This search varies the biaxial strain in the (0001) plane for Sc2GaN3 (P-3m1). The target is a volume per atom of 10.919 Å³, give or take 0.030 Å³. The calculations use r2SCAN in the unnamed code. Calculations can be done for -1.2, 0, +1.2 and +2.4 % and for no other setting.

First run: at +2.4 %, the value is 11.104 Å³. The current value is too high. The next setting follows from physics, because stretching a crystal usually gives it more volume. We choose 0 %. It yields 10.700 Å³.

By a linear estimate, the target lies at about +1.3 %. The next run is at +1.2 %, the nearest available setting. It yields 10.902 Å³. This result meets the target. The search stops after three runs.